# The surface energy of ZnSiN2 (P3m1) as a function of thickness of a film with (11-20) faces

The question here concerns ZnSiN2 (P3m1): for what thickness of a film with (11-20) faces is its surface energy equal to 1.496 J/m², within 0.020 J/m²? I address it with r2SCAN+D3(BJ), as implemented in the unnamed code. The available data are limited to the settings 4.6, 7.7, 10.7 and 13.8 Å.

A first calculation at 4.6 Å yields 1.766 J/m².

I began at one end of the range of settings, and the result there was too high. All remaining candidates lie on the opposite side, so the second run uses 7.7 Å. It gives 1.492 J/m². The result falls within the tolerance, and two runs were enough to reach it.